Which share of Al replaced by Ga brings the band gap of LiAlO2 (R-3m) to 4.472 eV, give or take 0.100 eV? The calculations below, done with PBEsol in VASP, settle it. The available runs are at 0, 33.3, 66.7 and 100 %, and computing at any other setting was not possible.

At 0 %, the first calculation comes out at 6.370 eV. With the first run at the end of the range already too high, the search could only move one way. Running 66.7 % gave 4.460 eV.

That is within tolerance of the target, so the search stops here. Exactly 4.472 eV would fall at about 66.3 %, interpolated between the runs.